Screening crystals of space group P3m1 for a given minimum direct gap

Which of 13 crystals of space group P3m1 has a minimum direct gap of 1.945 eV, within 0.080 eV? Candidates are calculated one at a time with LDA in FLEUR. The calculations used crystal structures relaxed with PBE. The table lists the mean atomic mass of the candidates, which is already available.

```
candidate,mean atomic mass (u)
TiSiC2,24.99
ZnCd2TeSe2,95.96
LiYTeO,59.86
LiYSO,35.98
Zn3Te2Se,88.39
Zn3Pb5SeS7,95.97
LuAlO3,49.99
LiYSeO,47.70
ScAlP2,33.47
AlGaIn2N4,47.80
Zn3CdTe4,102.37
GaAlAs2,61.64
LiAlO2,16.48
```

The choice was guided by earlier results for crystals of space group P3m1, in which a higher mean atomic mass mostly comes with a smaller minimum direct gap.

For the first candidate, ScAlP2, the result is 1.655 eV. The result is too low, so a crystal with a lower mean atomic mass is chosen next: TiSiC2, with 24.99 u. It gives 1.021 eV. Contrary to the rule of thumb, TiSiC2 gives a value further from the target, so mean atomic mass is not the only factor. Because the result is too low, LiAlO2 is calculated next, as its mean atomic mass of 16.48 u is lower. It gives 1.948 eV. The search ends here, as this crystal fits the target. In total, three runs were made.